## Picking a crystal by its effective hole mass: a look at crystals that contain germanium

Among 14 crystals that contain germanium, we calculate the effective hole mass of one candidate at a time with PBE in CP2K 2026.2, looking for one within 0.10 mₑ of 1.90 mₑ. The atomic positions and cell shapes come from an earlier relaxation with PBEsol.

We can start from earlier results, which give the following values of band gap for the candidates.

```
candidate,band gap (eV)
HfSi2GeO8 (I-4m2),1.490
HfGe3O8 (Immm),1.636
ZnCdGeSnO6 (R3),1.479
Si3GeO8 (Cmmm),3.735
NbInGe2O6 (P4/mmm),0.755
Zr2GeSnO8 (Pmm2),0.981
GePbTeS (R3m),0.397
Zr3GeO8 (Cmmm),2.312
CsTlGe2Cl6 (P4/mmm),0.612
Cs2GePbI2Br4 (I4/mmm),0.623
ZrTiGe2O6 (R3m),2.446
NaGeNO (Pca2_1),3.005
Mg4Si2GeSnN8 (P1),2.954
Zr2TiGe3O9 (Amm2),2.451
```

Among crystals that contain germanium, a larger band gap has mostly gone together with a larger effective hole mass in earlier results. That helps decide which candidate to try.

First up is ZrTiGe2O6, and its effective hole mass is 1.42 mₑ.

That falls short of the target, which points to a larger band gap. The choice is NaGeNO, with a band gap of 3.005 eV, and it comes out at 2.90 mₑ.

Drawing a straight line through the last two points suggests a band gap of roughly 2.627 eV. The nearest remaining candidate is Zr2TiGe3O9 (2.451 eV), which gives 0.78 mₑ.

A straight line through the last two results puts the target at a band gap of about 2.744 eV. Of the crystals left, Mg4Si2GeSnN8 comes closest, at 2.954 eV, and it gives 1.82 mₑ.

That matches the target of 1.90 mₑ, so this crystal is the one the search was after.